Calculations with LDA, run in the unnamed code, are used to find the uniaxial strain along x that gives AlN (wurtzite) a volume per atom of 10.15 Å³ within 0.01 Å³. The available settings are limited to -2.4, -1.8, -1.2, -0.6 and 0 %, and no runs can be made at other values.

Starting at 0 %, the result is 10.21 Å³. It is known that stretching a crystal usually gives it more volume. With the current value too high, this points to -1.2 % as the next setting, which gives 10.09 Å³. From a straight line through the last two points, about -0.60 % is expected to meet the target. The nearest setting is -0.6 %, and it gives 10.15 Å³. The result lies within the tolerance of the target value, so the search is complete after three runs.